Our aim was to identify, among 8 crystals of space group Cm that contain phosphorus, a crystal with a formation energy of −0.182 eV/atom to within 0.010 eV/atom. Each candidate's formation energy was calculated in turn with AM05 in SIESTA.

The table below gives the mean atomic mass of each candidate, which was known before the search began.

\begin{tabular}{lr}
\hline
candidate & mean atomic mass (u) \\
\hline
In2AsP & 83.9 \\
Ga5AsP4 & 54.7 \\
Ga4SbAsP2 & 67.2 \\
Al2AsP & 40.0 \\
Bi3P & 164.5 \\
Al5AsP4 & 33.4 \\
AlGa3As3P & 61.5 \\
Ga2AsP & 61.3 \\
\hline
\end{tabular}

For crystals of space group Cm that contain phosphorus, previous results indicate that the formation energy tends to be higher where the mean atomic mass is higher, and the choice of the next candidate followed this trend.

1. The search opened with Al5AsP4, which gave −0.507 eV/atom.
2. That was lower than wanted, so the search continued with In2AsP, which has a higher mean atomic mass at 83.9 u. Its result was −0.224 eV/atom.
3. As that fell short of the target, Bi3P followed, a crystal with a higher mean atomic mass (164.5 u), and it gave 0.093 eV/atom.

After three runs, the search closes without finding the crystal it was looking for. The rule behind the search, applied to the results so far, calls for a mean atomic mass between 83.9 u and 164.5 u, but no candidate that remains untried lies within those bounds. Of the crystals computed, In2AsP came closest, with −0.224 eV/atom.